For Ba2LaFe3O9 (P-3m1), the maximum atomic spin moment depends on the pressure. Runs with PBE in SIESTA are used to find where it equals 2.833 μB, within 0.007 μB. The crystal structures had been relaxed beforehand with a different method, LDA. Only the settings 0, 2.5, 5 and 10 GPa can be computed.

At 0 GPa, the calculation yields 2.895 μB. With the first run at the edge of the range and its value too high, one side of the range is closed. The next run is at 2.5 GPa. Its value is 2.853 μB. A further step in the same direction is needed. The run at 5 GPa gives 2.816 μB. Between the neighbouring settings 2.5 GPa and 5 GPa, the result passes the target of 2.833 μB. Neither setting comes within the tolerance. The closest value belongs to 5 GPa and is 2.816 μB. An estimate by straight-line interpolation gives about 3.9 GPa for the target.